For TiO2 (C2/m), we look for the biaxial strain in the (001) plane at which the volume per atom equals 12.02 Å³ within 0.03 Å³. Each run uses Buckingham in LAMMPS 22 Jul 2025. Our calculations admit no settings other than 0, +0.8, +1.6 and +2.4 %.

The search opens with a run at +0.8 %. It yields 12.08 Å³. So far the value is too high. Given that stretching a crystal usually gives it more volume, the search turns to 0 %, where the calculation yields 11.94 Å³. Both 0 % and +0.8 %, two adjacent settings, miss the tolerance, although their results enclose the target 12.02 Å³. The best available choice is +0.8 %, with 12.08 Å³. Linear interpolation between the two results gives about +0.46 % as the point where the target lies.